The search looks among 10 crystals of space group Cmcm for one with a maximum zone-centre phonon frequency without LO shift of 1115.7 cm⁻¹ ± 30.0 cm⁻¹. Candidates are calculated one by one with PBE in VASP 6.6.1.

The mean atomic mass of each candidate is already known and listed below.

```
candidate,mean atomic mass (u)
NaBF4,18
WO3,58
Au2GeP2,106
CdSeO4,43
CuBiSCl2,75
SrSnO3,51
Li2AgAs,49
Li2AgP,38
LiH2ClO,12
LiTaO3,47
```

Within crystals of space group Cmcm, earlier results link a higher mean atomic mass to a lower maximum zone-centre phonon frequency without LO shift in most cases. Candidates are chosen with this in mind.

First, CuBiSCl2 is calculated. Its maximum zone-centre phonon frequency without LO shift is 309.5 cm⁻¹. That is too low, so a crystal with a lower mean atomic mass comes next: Li2AgAs, with a mean atomic mass of 49 u. It gives 373.8 cm⁻¹. To bring the value up, NaBF4 is chosen for its lower mean atomic mass of 18 u. It yields 1058.7 cm⁻¹. Linear estimate from the last two results: a mean atomic mass of about 15 u. Nearest remaining candidate: LiH2ClO (12 u). Result: 3385.1 cm⁻¹. Based on the results so far and the search rule, the wanted crystal should have a mean atomic mass between 12 u and 18 u. None of the untried candidates lies in this range. The closest result was that of NaBF4, at 1058.7 cm⁻¹.